The question is which of 11 crystals with the spinel structure has a lattice parameter a of 8.413 Å, within 0.060 Å. The lattice parameter a was calculated for one candidate at a time, with AM05 in SIESTA.

The candidates and their known mean atomic masses are as follows.

| candidate | mean atomic mass (u) |
|---|---|
| LiTi2S4 | 32.99 |
| Mg2SnO4 | 33.05 |
| NaTi2O4 | 26.10 |
| LiTi2O4 | 23.81 |
| CdAl2O4 | 32.91 |
| Li2MoO4 | 24.83 |
| Ti2CuS4 | 41.07 |
| ZnIn2O4 | 51.29 |
| Na2MoO4 | 29.42 |
| ZnAl2O4 | 26.19 |
| MgIn2O4 | 45.42 |

Earlier results for crystals with the spinel structure show that those with a higher mean atomic mass mostly also have a larger lattice parameter a, and this is used to guide the choice of candidates.

Starting with MgIn2O4, the result is 9.035 Å.

The value is too high. Moving to a lower mean atomic mass, the next candidate was Mg2SnO4, with 33.05 u, and it gave 8.660 Å.

Draw a straight line through the last two points. It reaches the target at a mean atomic mass of roughly 24.90 u. Li2MoO4, at 24.83 u, is the closest match left. It gives 8.477 Å.

Since the result is above the target, I chose a crystal with a lower mean atomic mass, namely LiTi2O4 (23.81 u), which gave 8.384 Å.

With this result, the crystal sought has been found, after four runs.